The question addressed here is at which biaxial strain in the (100) plane the strain normal to the plane of NiPdPt2Si4 (Pm) comes to −1.230 %, allowing a deviation of 0.200 %. Calculations with PBEsol, run in the unnamed code, are used to answer it. The settings available for runs are -2, -1, +1 and +2 %, and each run uses exactly one of them.

A first calculation at −1 % returns 1.006 %. The value so far was too high, and since a crystal that is stretched in a plane usually gets thinner across it, the search moved to +2 %, which gave −1.676 %. Because the values at −1 % and +2 % lie on either side of the target, the next point is chosen at +1 %, between them. It gives −0.846 %. No available setting gives a result within the tolerance of the target. The two neighbouring settings +1 % and +2 % bracket −1.230 %, and the closer of them, +1 %, gives −0.846 %. A straight line between their results would reach the target at about +1.5 %.

The following table records each of the runs described above, kept in the order in which they were made.

| strain (%) | normal strain (%) |
|---|---|
| −1 | 1.006 |
| 2 | −1.676 |
| 1 | −0.846 |